## Matching a target band gap across crystals of space group Cm that contain sulfur

We search 17 crystals of space group Cm that contain sulfur for a band gap of 0.655 eV within 0.100 eV, calculating each candidate separately with r2SCAN in VASP. From earlier calculations, the formation energy of every candidate is known:

| candidate | formation energy (eV/atom) |
|---|---|
| Zr2Si2SO7 | −3.0478 |
| Mg2SeS | −1.5617 |
| Sn2Sb2Te3S2 | −0.1809 |
| Na4Se5S | −0.7759 |
| Mg2Cd6Se5S3 | −0.9534 |
| ZrHfSN2 | −1.9027 |
| Cd5HgSeS5 | −0.6886 |
| BaAg2GeSeS3 | −0.9115 |
| Mg5Zn3Se4S4 | −1.2871 |
| Mg4ZnHgSe2S4 | −1.2370 |
| Cd5SnSeS5 | −0.6810 |
| Au2HgSnSe3S | −0.1739 |
| Cd6Se5S | −0.7562 |
| KNaAg4S3 | −0.5594 |
| ZnCd9Hg2S12 | −0.7069 |
| Mg7Te5SeS | −1.1768 |
| Pb6Te2Se3S | −0.5577 |

For crystals of space group Cm that contain sulfur, earlier results link a higher formation energy to a smaller band gap in most cases, and the choice of the next candidate follows this trend.

We start with Sn2Sb2Te3S2, whose band gap comes out as 0.234 eV. Since the value is too low, we move to a lower formation energy and calculate Pb6Te2Se3S (−0.5577 eV/atom), which yields 0.712 eV. This crystal reaches the target of 0.655 eV within the tolerance, and the search stops.